My aim was a crystal with a minimum direct gap of 1.7 eV, within 0.2 eV, chosen from 13 crystals that contain germanium. I calculated each candidate's minimum direct gap in turn with r2SCAN in the unnamed plane-wave code. Earlier calculations already give the formation energy of each candidate, and I have collected them in the table below.

| candidate | structure | formation energy (eV/atom) |
|---|---|---|
| ZrSi4GeN8 | Pm | -1.048 |
| TiNiGe | half-Heusler | -0.755 |
| ZrHfGe2O8 | Pmmm | -2.633 |
| ZrSiGe2O8 | C2/m | -2.458 |
| Ge3TeSe2 | C2/c | -0.072 |
| SiGeSn2O8 | I-4m2 | -1.990 |
| Si2GeO6 | C2 | -2.592 |
| Si2GeSnO8 | P1 | -2.296 |
| Ge3Sn3N8 | R3 | 0.127 |
| Ca2GeO4 | P2_1/c | -2.765 |
| MgGeN2 | R3m | -0.496 |
| Si4GeSn2C5 | Cm | 0.229 |
| GeSnO4 | P-6m2 | -1.474 |

Among crystals that contain germanium, earlier results suggest that a higher formation energy mostly goes with a smaller minimum direct gap. That gave me a way to choose.

First up is Ge3TeSe2, with a minimum direct gap of 0.2 eV. Falling short of the target, I turned to a crystal with a lower formation energy, ZrSi4GeN8 at -1.048 eV/atom. It gives 3.1 eV. By a straight line through the last two points, the target should lie at a formation energy near -0.577 eV/atom. I chose MgGeN2 (-0.496 eV/atom) and got 0.7 eV. The linear estimate from the last two results is a formation energy of about -0.726 eV/atom. TiNiGe, with -0.755 eV/atom, is nearest among those left and gives 1.7 eV. With this, the search is over: this crystal is the one I was after.